This search looks through 9 crystals that contain indium for a longitudinal speed of sound of 4.27 km/s, within 0.20 km/s. I ran PET-OMat-S+D3(BJ) calculations in UPET for one candidate after another. Known mean atomic mass of the candidates:

| candidate | mean atomic mass (u) |
|---|---|
| Al2In4As3P3 (Cm) | 69.24 |
| ScInN2 (C2) | 46.95 |
| Al3In3Bi3As2P (Cm) | 102.76 |
| In2AsP (Pmn2_1) | 83.88 |
| AlGaIn2Sb3As (Amm2) | 95.82 |
| Sc2Al2GaInN6 (Cm) | 34.37 |
| Sc5InN6 (P4/mmm) | 35.30 |
| Ga4In2Sb3As3 (P3m1) | 91.55 |
| Sc4InN5 (I4/m) | 36.47 |

For crystals that contain indium, earlier results show that a higher mean atomic mass mostly goes with a lower longitudinal speed of sound, and I choose the next candidate on that basis. I began with Al3In3Bi3As2P, whose longitudinal speed of sound I calculated as 3.75 km/s. To bring the value up, I picked AlGaIn2Sb3As, with a lower mean atomic mass (95.82 u), and got 3.93 km/s. From a straight line through the last two results, the target lies at a mean atomic mass of about 82.71 u. The run for In2AsP, the nearest remaining candidate at 83.88 u, gave 4.32 km/s. This is the crystal the search was meant to find, and no further candidates need checking.